**Search of crystals of space group Cmcm for a target minimum optical phonon frequency**

The search covers 12 crystals of space group Cmcm. Target: a minimum optical phonon frequency of 54.81 cm⁻¹, tolerance 6.00 cm⁻¹. Each candidate is calculated separately with PET-OMAD-S in UPET. Candidate bulk moduli from earlier calculations are tabulated below.

| candidate | bulk modulus (GPa) |
|---|---|
| Li2CrO4 | 54 |
| K2AuP | 22 |
| VInO4 | 82 |
| InBr | 21 |
| CaSi | 54 |
| CaGa | 37 |
| HfNi | 146 |
| SrPd | 42 |
| SrSn | 33 |
| ZrNi | 132 |
| Ag2SiO3 | 71 |
| AlMoB | 200 |

Within crystals of space group Cmcm, earlier results link a higher bulk modulus to a higher minimum optical phonon frequency in most cases. The selection relies on this.

The search starts with Li2CrO4, which gives 80.42 cm⁻¹.

The result is above the target, so the next candidate has a lower bulk modulus: K2AuP, at 22 GPa. It gives 44.01 cm⁻¹.

From a straight line through the two latest results, the target corresponds to a bulk modulus of about 31 GPa. The next candidate is SrSn, at 33 GPa, with a result of 54.29 cm⁻¹.

The target of 54.81 cm⁻¹ is met by this crystal, and the search stops here.